This search finds the pressure that brings the lattice parameter a of Sr2TiSnO6 (Fm-3m) to 7.9255 Å, with a tolerance of 0.0040 Å. All runs were done with vdW-DF-C09 in SIESTA. For this question, the choice is limited to 0, 1.5, 3, 4.5 and 6 GPa, since those are the only settings at which runs are possible.

The first run, at 1.5 GPa, gives 7.9672 Å.

The current value is too high, and pressure usually shortens the lattice parameters. This points to 4.5 GPa as the next setting. The run gives 7.9244 Å.

This falls inside the tolerance, so no further runs are needed. In total the search took two runs.